The aim was to find the thickness of a film with (110) faces at which the mean nearest-neighbour distance of Nb (bcc) reached 2.5624 Å, within 0.0100 Å. Each run was an MEAM calculation in LAMMPS 22 Jul 2025. Runs were possible only at 4.6, 9.3, 13.9 and 18.5 Å.

A first run was made at 18.5 Å, giving 2.7627 Å. Starting from an extreme setting gave a value that was too high. With every remaining setting on one side, 9.3 Å was tried next, and the result was 2.6730 Å.

This moved toward the target without reaching it, so the search continued in the same direction to 4.6 Å, which gave 2.5583 Å. This met the target: at 4.6 Å the value was 2.5583 Å, after three runs in all.